### Searching crystals that contain tungsten for a chosen density of states near the Fermi level

We look for a crystal with a density of states near the Fermi level of 0.26 states/eV per atom within 0.03 states/eV per atom among 14 crystals that contain tungsten. Each candidate gets its own r2SCAN calculation in GPAW 26.7.0. The mean atomic mass is known beforehand for every candidate, as the table shows.

| candidate | structure | mean atomic mass (u) |
|---|---|---|
| CuW | P4/nmm | 124 |
| WN | wurtzite | 99 |
| TiWO5 | Amm2 | 45 |
| TiWGe2 | Pmm2 | 94 |
| WP | rock salt | 107 |
| WC | zinc blende | 98 |
| ZrHfW2Mo2 | Imm2 | 138 |
| Ti2TaAlW4 | P4/mmm | 130 |
| NbW4Mo2 | Cm | 146 |
| VW2Si6 | Immm | 65 |
| WO2 | I4_1/amd | 72 |
| HfTiW2Si4 | Pmm2 | 88 |
| WSiGe | I4mm | 95 |
| WSiAs | P4/nmm | 96 |

We let earlier results guide the choice: for crystals that contain tungsten, the density of states near the Fermi level is mostly higher where the mean atomic mass is higher. A first calculation for WP yields 0.97 states/eV per atom. The result exceeds the target. Next comes TiWO5, whose mean atomic mass is lower at 45 u, and it yields 0.08 states/eV per atom. A straight line through the last two results places the target at a mean atomic mass of about 58 u. Among the remaining candidates, VW2Si6 comes nearest, with 65 u, and gives 0.29 states/eV per atom. That matches the target 0.26 states/eV per atom within the tolerance, and the search stops at this crystal after three runs.